### Crystals of space group Pm: selection by mean nearest-neighbour distance

This section searches 16 crystals of space group Pm for one with a mean nearest-neighbour distance of 2.34 Å to within 0.03 Å, calculating the mean nearest-neighbour distance of each candidate in turn with LDA in VASP 6.6.1. For all candidates the mean atomic mass is available in advance, as listed below.

| candidate | mean atomic mass (u) |
|---|---|
| Cd8Se3S5 | 81.03 |
| GaIn5P6 | 69.14 |
| Ti2NbWO8 | 41.71 |
| FeCoPt2B4 | 68.52 |
| Ti2PtIrSi4 | 74.42 |
| AlGa2InP4 | 50.64 |
| Co5AgSn2 | 79.99 |
| Ga4Se3S | 68.48 |
| SnH5CIBr2N2 | 37.54 |
| AlGa2SbN4 | 43.03 |
| Cd5Hg3Te8 | 136.54 |
| V2NiPtSi4 | 58.50 |
| GaIn5As6 | 91.11 |
| PdPt3Ge4 | 122.77 |
| Si5GeN8 | 23.22 |
| Zn8Cd2Te3Se4S3 | 77.14 |

For crystals of space group Pm, earlier results indicate that the mean nearest-neighbour distance is mostly larger when the mean atomic mass is higher. This is used to select candidates.

1. Starting with GaIn5P6 gives 2.46 Å.
2. Since the result exceeds the target, the search turns to V2NiPtSi4, whose mean atomic mass is lower, at 58.50 u. Its result is 2.34 Å.

This meets the target within the tolerance, and the search among the crystals ends here.